Finding the strain along [0001] under uniaxial stress that gives LaAgO2 (R-3m) a chosen minimum direct gap

Our task is to find the strain along [0001] under uniaxial stress at which LaAgO2 (R-3m) has a minimum direct gap of 4.50 eV, within 0.02 eV. Calculations with HSE06@PBE, run in GPAW, will answer it. The crystal structures used here had been relaxed beforehand with PBEsol. The choice is restricted to -2, -1, 0, +1 and +2 %, since these are the only settings at which a run can be made.

At 0 %, the starting point, the result is 4.43 eV.

This is too low, and a single run does not tell us which way to go. A second run at -1 % gives 4.35 eV.

The last two points, joined by a straight line, reach the target at about +0.9 %. At +1 %, the nearest setting, the result is 4.51 eV.

The search is finished, since this value is close enough to 4.50 eV. It took three runs.